The search concerned 10 crystals of space group P4mm. An effective hole mass of 1.05 mₑ, with a tolerance of 0.03 mₑ, was to be found, and the candidates were calculated one at a time at the PBEsol level with VASP 6.6.1. For each candidate, the minimum direct gap was determined in earlier calculations. These values are listed in the following table.

```
candidate	minimum direct gap (eV)
RbInBrCl	2.7
Hf2SnPb3O9	2.6
CaZrPb2O6	1.7
Ti2GePbO6	2.5
Mg2Ag2CS	0.4
Ti2SnPb3O9	2.1
Ca6As2Br3Cl3	1.6
Zr2SnPb3O9	2.6
CsKHCl	3.2
CaTiPb2O6	1.8
```

Since, for crystals of space group P4mm, a larger minimum direct gap has mostly been accompanied by a larger effective hole mass in earlier results, candidates are chosen with this in view. A first calculation for Ti2SnPb3O9 gave 0.57 mₑ. A result below the target was obtained, so CsKHCl was selected, having a larger minimum direct gap of 3.2 eV. The calculation gave 1.07 mₑ. This crystal is therefore the one that was sought, and the search is ended.